We sought the crystal among 12 films that contain barium whose electron affinity is 2.00 eV, within 0.09 eV. The electron affinity was calculated for one candidate at a time with PBEsol in GPAW.

The following table reports, for each candidate, the band gap obtained in earlier calculations.

| candidate | crystal structure | film | band gap (eV) |
|---|---|---|---|
| BaSrO4(100) | Pmn2_1 | 7.6 Å | 2.4 |
| BaMoS4(001) | I4_1/a | 12.2 Å | 1.1 |
| BaAlSiH(11-20) | P3m1 | 8.6 Å | 0.5 |
| BaTe(110) | rock salt | 14.7 Å | 1.3 |
| BaS2(001) | Cmcm | 6.0 Å | 1.2 |
| BaCaS2(11-20) | R-3m | 8.5 Å | 2.1 |
| BaSr4O5(010) | Immm | 10.4 Å | 2.5 |
| BaCl2(010) | Pnma | 9.3 Å | 5.0 |
| BaSrBi(100) | Imm2 | 5.1 Å | 0.2 |
| BaNa2S2(11-20) | P-3m1 | 6.8 Å | 2.0 |
| BaCdPF(100) | P4/nmm | 6.4 Å | 0.7 |
| BaSeO3(010) | P2_1/m | 8.5 Å | 3.5 |

For films that contain barium, earlier results indicate that the electron affinity is mostly smaller where the band gap is larger. The choice of candidates follows this trend. The first candidate was BaCdPF(100), with an electron affinity of 3.01 eV. With the result above the target, we turned to BaCaS2(11-20), whose band gap of 2.1 eV is larger. It yielded 2.08 eV. It is therefore the crystal that was looked for. The search required two runs.